This search looks for a crystal with a density of states near the Fermi level of 0.593 states/eV per atom, within 0.020 states/eV per atom, among 9 films that contain tantalum. Each candidate is calculated separately with r2SCAN as implemented in the unnamed code.

The candidates and their mean nearest-neighbour distance, known from earlier calculations, are as follows.

```
candidate,crystal structure,film,mean nearest-neighbour distance (Å)
Ta2AlC(11-20),P6_3/mmc,7.7 Å,2.285
ZrTa3C4(010),P2_1/m,4.8 Å,2.167
TaPd8(100),I4/mmm,8.2 Å,2.686
TaVC2(110),P4/mmm,4.4 Å,2.058
Ta4WMo5(110),P4/mmm,4.5 Å,2.630
TiTaCN(11-20),R3m,4.6 Å,2.088
TiTaNbC3(11-20),P3m1,9.3 Å,2.128
TiTaC2(11-20),R-3m,9.3 Å,2.120
TiTaSi2Ge2(100),C2,8.5 Å,2.531
```

Among films that contain tantalum, a larger mean nearest-neighbour distance has in earlier results mostly gone with a higher density of states near the Fermi level, and the choice is made accordingly.

The search begins with TaPd8(100), which gives 0.931 states/eV per atom. This is above the target, so a crystal with a smaller mean nearest-neighbour distance is taken next: Ta2AlC(11-20), with a mean nearest-neighbour distance of 2.285 Å. It gives 0.589 states/eV per atom. The value is within the tolerance of the target, so this is the crystal that was looked for, and two runs were needed.